The search seeks, among 15 crystals that contain indium, one with a band gap of 0.261 eV to within 0.060 eV, calculating each candidate in turn with PBE in the unnamed plane-wave code.

The formation energy of each candidate, known from earlier calculations, is listed below.

| candidate | formation energy (eV/atom) |
|---|---|
| In2AsP (I-42d) | -0.24 |
| NaEuInHg (P4/nmm) | -0.35 |
| InAgO (P-42m) | -0.24 |
| Al2GaIn2P5 (Pm) | -0.42 |
| InPbI3 (Cmcm) | -0.70 |
| CsInCl3 (Fm-3m) | -1.51 |
| In2Ag5AuO4 (Pm) | -0.18 |
| In2HgS4 (P-42m) | -0.45 |
| In2Tl2IBr2Cl (P4mm) | -0.78 |
| InAlSb2 (P-4m2) | -0.14 |
| AlIn3As2P2 (Amm2) | -0.30 |
| In3Sb2As (C222) | -0.15 |
| InCuO2 (P3m1) | -0.83 |
| In6CoCu2Au3 (P2/m) | -0.05 |
| Sc2GaInN4 (P3m1) | -0.85 |

For crystals that contain indium, earlier results indicate that the band gap mostly falls as the formation energy rises: a higher formation energy usually means a smaller band gap. This informs the selection.

Calculation begins with InPbI3, whose band gap is 1.932 eV.

To lower the result, In6CoCu2Au3, with a higher formation energy of -0.05 eV/atom, is calculated next: 0.000 eV.

A straight line through the last two results puts the target at a formation energy of about -0.14 eV/atom. Of those left, InAlSb2 comes nearest (-0.14 eV/atom) and gives 0.273 eV.

This crystal is therefore the one sought, and the search ends.